**Crystals that contain lanthanum: finding a crystal by its elastic constant C44**

Which of these 13 crystals that contain lanthanum reaches an elastic constant C44 of 26.4 GPa? A miss of up to 3.0 GPa is allowed. We compute the elastic constant C44 of one candidate after another, using PBEsol in the unnamed code.

From earlier calculations we have the mean nearest-neighbour distance of all candidates. The table lists them.

```
candidate     structure  mean nearest-neighbour distance (Å)
Na2La2Si3O10     I4/mmm                                1.896
La2ZnSiO6           R-3                                1.951
NaLaTi2O6        P4/mmm                                2.075
La2Zr2O7          Fd-3m                                2.159
La2TiPbO6           R-3                                2.099
LaH2           fluorite                                2.423
La2ZrPbO6           R-3                                2.191
LaPdSb2          P4/nmm                                2.959
Ca2LaRuO6           R-3                                2.073
La2Mn2O7          Fd-3m                                2.014
La3InN            Pm-3m                                2.742
La4FeRu3Si4       I-42m                                2.594
LaScPb           I4/mmm                                3.173
```

Earlier work on crystals that contain lanthanum helps here. In those crystals, the elastic constant C44 mostly falls as the mean nearest-neighbour distance rises. So we pick candidates accordingly.

We begin with LaH2. It gives 47.5 GPa.

That is too high. So we pick a crystal with a larger mean nearest-neighbour distance: La3InN, whose mean nearest-neighbour distance is 2.742 Å. It gives 40.9 GPa.

This is above the target. Next comes LaPdSb2, whose mean nearest-neighbour distance is larger: 2.959 Å. It gives 32.0 GPa.

The last two results, joined by a straight line, point to a mean nearest-neighbour distance of roughly 3.096 Å. Next: LaScPb (3.173 Å), result 12.3 GPa.

After four runs, the search stops without finding the crystal. The results and the guiding rule point to a mean nearest-neighbour distance between 2.959 Å and 3.173 Å. No candidate left untried lies in that interval. The nearest was LaPdSb2, with 32.0 GPa.